At which strain along [110] under uniaxial stress does the band gap of AlAs (zinc blende) come to 0.997 eV? The tolerance is 0.020 eV. To answer this, I ran PBEsol calculations in GPAW 26.7.0. Results can be computed for -3.6, -2.4, -1.2 and 0 %, but not for any other setting.

A first run is made at −1.2 %. It gives 1.237 eV. The first result is too high. It is not yet clear which way to go. To find out, a run at 0 % follows. It gives 1.340 eV. A linear estimate from the last two runs puts the target near −4.0 %. The closest setting I can use is −3.6 %. The result there is 1.004 eV. The result matches 0.997 eV within the tolerance. So the search stops after three runs.